The goal is a mean nearest-neighbour distance of 2.535 Å for WMoSe3S (Pmn2_1), within 0.004 Å. We look for the share of Se replaced by Te that gives it. The runs use PET-OMAD-S+D3(BJ) in UPET 0.3.1. The catch is that runs exist for 0, 33.3, 66.7, 83.3 and 100 % and for nothing in between.

Start with 66.7 %. The value comes out at 2.527 Å. That is too low. One run does not tell us which way to go, so we try 83.3 %. It gives 2.548 Å. We have bracketed 2.535 Å between 66.7 % and 83.3 %. There is no setting between these two. Neither result is close enough. The best we have is 66.7 %, at 2.527 Å. Interpolating linearly, the target would sit at about 73 %.